# Among films with (100) faces: a crystal with a target net spin moment per atom

For 15 films with (100) faces, a net spin moment per atom of 1.283 μB is sought, within 0.060 μB. One candidate at a time is calculated, using r2SCAN in the unnamed plane-wave code. For the structures, an earlier relaxation with PBEsol was used. For each candidate, density of states near the Fermi level has already been calculated. The results are given in the table.

```
candidate,crystal structure,film,DOS within 0.2 eV of the Fermi level (states/eV per atom)
YMnAl(100),P4/nmm,8.4 Å,0.788
MnFeB2(100),–,"7 Å, Fe at the surface",0.511
ThFe2Si2(100),I4/mmm,6.0 Å,0.713
LaMnAs(100),–,"8 Å, La at the surface",0.769
ScVSn2(100),Pmn2_1,4.2 Å,0.714
CoCu2(100),C2/m,12.2 Å,0.612
V5Se2O8(100),–,"11 Å, Se at the surface",0.358
Ni5Pd(100),C2/m,3.8 Å,1.044
MnFe2Co3Ni(100),–,"10 Å, Mn at the surface",0.740
V2SO3(100),–,"9 Å, S at the surface",0.280
Mg3Fe3Br2F10(100),–,"10 Å, Br at the surface",0.426
TiNbO4(100),I-4m2,5.9 Å,0.284
FeNi3(100),I4/mmm,7.0 Å,0.855
TiVO4(100),P-42_1m,4.6 Å,0.249
FeCo2Ni2(100),–,"11 Å, Co at the surface",0.930
```

The choice is guided by earlier results for films with (100) faces. In these, a higher density of states near the Fermi level mostly went with a larger net spin moment per atom.

First, YMnAl(100) is calculated. The result is 0.965 μB. The result is too low. A higher density of states near the Fermi level is therefore sought. FeNi3(100) is chosen (0.855 states/eV per atom), and it gives 1.293 μB. This crystal meets the requirement. The search is finished after two runs.